The task: find the biaxial strain in the (001) plane at which ZrMo3Te5Se3 (Pm) has a density of 7.420 g/cm³, give or take 0.010 g/cm³. Each trial is a PBE+D3(BJ) calculation run in VASP 6.6.1. Keep in mind that results can be obtained for 0, +0.75, +1.5 and +2.25 % only, so those are the settings we can check.

As a starting point we take 0 %, which gives 7.476 g/cm³. The value so far is too high. Since stretching a crystal usually lowers its density, the next setting should be +1.5 %. It gives 7.390 g/cm³. Using a linear estimate through the last two points gives about +0.98 %. The nearest setting is +0.75 %, and there the value is 7.438 g/cm³. No setting meets the target. The neighbouring settings +0.75 % and +1.5 % give results on either side of 7.420 g/cm³, yet both miss the tolerance. Of the two, +0.75 % comes closest with 7.438 g/cm³. Drawing a straight line between them, we would expect the target at about +1.03 %.

The table below lists every run described above, in the order in which it was made.

```
strain (%)  density (g/cm³)
0                     7.476
1.5                   7.390
0.75                  7.438
```